Question: which of 10 crystals that contain selenium reaches a mean nearest-neighbour distance of 2.4231 Å, to within 0.0200 Å? Candidates are run one after another with SevenNet-l3i5 in SevenNet. The mean atomic mass is already known for every candidate and is listed below.

```
candidate     structure  mean atomic mass (u)
FeCu2GeSe4        I-42m                 71.43
Zn2Cd2TeSe3        Pmm2                 90.01
Zn3BeSeS3           R3m                 47.54
NbMoSe4            Cmmm                 84.12
MgHg4Te4Se          I-4                141.60
Mn2Cd2Te3Se        P3m1                 99.56
ZrTi3Se8           C222                 72.22
ZrTiSe4          P2_1/m                 75.83
Ga4TeSeS2            Pm                 68.70
BaAg2GeSe2S2       Fmm2                 80.97
```

Earlier results for crystals that contain selenium show that those with a higher mean atomic mass mostly have a larger mean nearest-neighbour distance. This helps decide which candidate to try next.

We start with MgHg4Te4Se, which gives 2.7839 Å. The result is above the target, so the next candidate should have a lower mean atomic mass. Zn2Cd2TeSe3, with 90.01 u, comes out at 2.5720 Å. From the last two results, a straight line suggests a mean atomic mass of roughly 53.76 u. We try Zn3BeSeS3 (47.54 u), the nearest remaining, and get 2.3047 Å. A linear estimate from the last two results points to a mean atomic mass of about 66.35 u. The closest remaining candidate is Ga4TeSeS2, at 68.70 u, and it gives 2.4045 Å. This is the crystal the search was after, found after four runs.